Adjusting the strain along [001] under uniaxial stress to reach a required uniaxial stress of Ta5Nb (P2/m)

The aim is to find the strain along [001] under uniaxial stress that brings the uniaxial stress of Ta5Nb (P2/m) to 4.043 GPa, with a tolerance of 0.400 GPa. Runs were done with PBEsol in the unnamed code. It should be kept in mind that calculations are possible at -2.4, -1.2, +1.2 and +2.4 % and at no other settings.

The initial run was done at −1.2 % and yields −2.373 GPa. The value so far is too low. Since more stretching needs more tensile stress, the next run uses +2.4 %, which gives 4.315 GPa. That lies within the tolerance, and no further runs were needed.